# Locating a given minimum direct gap among crystals of space group R3m

Among 10 crystals of space group R3m, a crystal with a minimum direct gap of 2.92 eV, to within 0.09 eV, was sought. Candidates were calculated one after another with LDA, using SIESTA 5.4.2. Earlier calculations had already provided the mean nearest-neighbour distance for each candidate, as shown below.

<table>
<tr><th>candidate</th><th>mean nearest-neighbour distance (Å)</th></tr>
<tr><td>In5AsP4</td><td>2.54</td></tr>
<tr><td>AlInAs2</td><td>2.49</td></tr>
<tr><td>ScZn3InO6</td><td>1.97</td></tr>
<tr><td>ZnPbSeS</td><td>2.50</td></tr>
<tr><td>ZnSe</td><td>2.43</td></tr>
<tr><td>BaHfN2</td><td>2.11</td></tr>
<tr><td>NaNbO3</td><td>2.03</td></tr>
<tr><td>Mg5SeS4</td><td>2.45</td></tr>
<tr><td>AgBiNCl</td><td>2.48</td></tr>
<tr><td>MgHg2PbTe4</td><td>2.83</td></tr>
</table>

Among crystals of space group R3m, a larger mean nearest-neighbour distance had been found mostly to go with a smaller minimum direct gap in earlier results. The search made use of this trend.

The first calculation, for In5AsP4, yielded 0.39 eV. As the value fell short of the target, the next candidate was NaNbO3, whose mean nearest-neighbour distance was smaller at 2.03 Å. The result was 2.96 eV. The crystal that met the target was NaNbO3, with 2.96 eV, found after two runs.